The task is to locate the share of Hf replaced by Zr for which the mean nearest-neighbour distance of HfSe2 (CdI2 type) equals 2.6828 Å, with a tolerance of 0.0030 Å. All runs use MACE-MPA-0+D3(BJ) in MACE. Because the runs were restricted to 0, 25, 50, 75 and 100 %, intermediate settings are not considered here.

A first calculation is made at 75 % and gives 2.6764 Å. Too low a value after one run leaves the direction open, so 100 % is tried next and gives 2.6914 Å. The target 2.6828 Å falls between the results for 75 % and 100 %, which are adjacent settings. Both miss the tolerance. Closest: 75 %, at 2.6764 Å. A straight line between the two results crosses the target near 86 %.